Matching a target reflectance at 589 nm within a set of crystals that contain titanium

Among 8 crystals that contain titanium, one with a reflectance at 589 nm of 6 % ± 1 % is sought. Each candidate is calculated in turn, using r2SCAN in VASP 6.6.1.

Minimum direct gap from earlier calculations, by candidate:

```
candidate,structure,minimum direct gap (eV)
TiSnF6,Fm-3m,2.735
TiGeO3,cubic perovskite,2.460
TiGeO4,I-4,4.954
TiSnBr6,Fm-3m,1.513
TiO2,Pbca,2.680
BaTiO3,P4mm,2.614
TiSnCl6,Fm-3m,1.735
PbTiO3,cubic perovskite,1.942
```

For crystals that contain titanium, earlier results indicate that reflectances at 589 nm mostly fall as minimum direct gaps rise. Candidates are chosen accordingly.

PbTiO3 is calculated first: 25 %. Above target. TiGeO4, whose minimum direct gap is larger at 4.954 eV, gives 7 %. With a target of 6 %, this crystal meets the criterion, and no further crystals are needed.